# Searching crystals of space group R-3m that contain oxygen for a wanted maximum zone-centre phonon frequency without LO shift

The task is to find a crystal with a maximum zone-centre phonon frequency without LO shift of 534 cm⁻¹ among 11 crystals of space group R-3m that contain oxygen. A result within 8 cm⁻¹ counts. We run PET-OMat-S in UPET 0.3.1, one candidate at a time.

Earlier calculations give the mean nearest-neighbour distance of each candidate. They are listed below.

| candidate | mean nearest-neighbour distance (Å) |
|---|---|
| LuAgO2 | 2.117 |
| LaGe2BiO6 | 2.047 |
| LaOF | 2.467 |
| AuSbO2 | 2.115 |
| KYO2 | 2.442 |
| YOF | 2.333 |
| MgMn3Cu2O8 | 1.981 |
| AlCuO2 | 1.891 |
| ScOF | 2.178 |
| GaAuO2 | 2.048 |
| AuPO2 | 2.094 |

Among crystals of space group R-3m that contain oxygen, a larger mean nearest-neighbour distance mostly goes with a lower maximum zone-centre phonon frequency without LO shift. This guides our choice. The first candidate is AlCuO2. Its maximum zone-centre phonon frequency without LO shift comes out at 729 cm⁻¹. Above the target, so the next candidate should have a larger mean nearest-neighbour distance. YOF, at 2.333 Å, gives 471 cm⁻¹. A linear estimate from the last two results points to a mean nearest-neighbour distance near 2.225 Å. The closest remaining candidate is ScOF, with 2.178 Å. Its result is 520 cm⁻¹. From a straight line through the last two results, we expect the target near a mean nearest-neighbour distance of 2.134 Å. Among those left, LuAgO2 is nearest, with 2.117 Å. There we get 599 cm⁻¹. After four runs, the search stops here. The results so far and the search rule point to a mean nearest-neighbour distance between 2.117 Å and 2.178 Å. None of the untried candidates has a value in that range. The closest result was that of ScOF, at 520 cm⁻¹.